Target: a density of 5.357 g/cm³ for ScGa3O6 (Cm), within 0.009 g/cm³. Setting varied: biaxial strain in the (001) plane. Method: PBEsol in VASP 6.6.1. Only the settings 0, +1, +2 and +3 % can be used here, so any value in between has to be judged from these runs.

Run 1 is at +3 % and yields 5.302 g/cm³. At this point the result is too low. It is known that stretching a crystal usually lowers its density. Following that, the next run uses +2 %, and the value there is 5.363 g/cm³. That meets the target within the tolerance, which ends the search after two runs.